Among 9 crystals of space group P4mm, the aim is to find one whose transverse speed of sound is 2.8 km/s, within 0.1 km/s. Each candidate is calculated in turn with PET-OMat-S using UPET.

Already available for all candidates is the mean atomic mass, listed here:

| candidate | mean atomic mass (u) |
|---|---|
| Co2NiAg | 71 |
| Ca2Hg2SbAs | 113 |
| NbRuMo2O10 | 39 |
| Mn2Cu2AsP | 57 |
| HfTiRu3 | 106 |
| CoPd3Si2Ge2 | 72 |
| NbAlRhRu | 81 |
| Nb2Cr2CN | 53 |
| Nb2CrMoN2 | 60 |

Earlier results for crystals of space group P4mm show that those with a higher mean atomic mass mostly have a lower transverse speed of sound. This guides the choice of the next candidate.

First, HfTiRu3 is calculated. Its transverse speed of sound is 2.4 km/s. Since the value is too low, the search turns to a lower mean atomic mass, choosing NbAlRhRu (81 u). It gives 2.8 km/s. This crystal is the one that was looked for, so the search ends after two runs.